The aim is a crystal among 15 crystals of space group P3m1 that contain nitrogen whose lattice thermal conductivity at 300 K is 94.0 W/(m K), within 4.0 W/(m K). The lattice thermal conductivity at 300 K is obtained with PET-MAD-S 1.6 in UPET 0.3.1 for one candidate after another. For each candidate, the mean atomic mass is known in advance:

| candidate | mean atomic mass (u) |
|---|---|
| Al3InN4 | 31.47 |
| ScAl5N6 | 21.99 |
| ScGa5N6 | 39.80 |
| ScGaN2 | 35.67 |
| ScIn5N6 | 58.59 |
| Ga3AlN4 | 36.52 |
| AlBPN | 20.69 |
| AlIn3N4 | 53.43 |
| GaAl3N4 | 25.84 |
| ScAl3N4 | 22.74 |
| GaInN2 | 53.14 |
| ScGaInN3 | 45.25 |
| GaIn5N6 | 60.66 |
| AlB3N4 | 14.43 |
| Al2GaInN4 | 36.82 |

The choice among crystals of space group P3m1 that contain nitrogen is guided by earlier results. Within crystals of space group P3m1 that contain nitrogen, a higher mean atomic mass mostly comes with a lower lattice thermal conductivity at 300 K.

1. The search starts with GaIn5N6, which gives 49.3 W/(m K).
2. The target lies above this value, so ScGaInN3, at a lower mean atomic mass of 45.25 u, is calculated next: 5.5 W/(m K).
3. Against expectation, ScGaInN3 gives a value further from the target. The mean atomic mass is not the whole story, and further candidates follow. Since the value is below the target, AlBPN is chosen for its lower mean atomic mass of 20.69 u. Its result is 193.8 W/(m K).
4. A straight line through the last two points suggests a mean atomic mass of about 33.71 u, so ScGaN2, with 35.67 u, is next. It gives 49.0 W/(m K).
5. By a straight line through the two latest results, the target lies near a mean atomic mass of 31.01 u. The nearest remaining candidate is Al3InN4, with 31.47 u, which gives 96.7 W/(m K).

This crystal meets the target of 94.0 W/(m K), so the search stops here.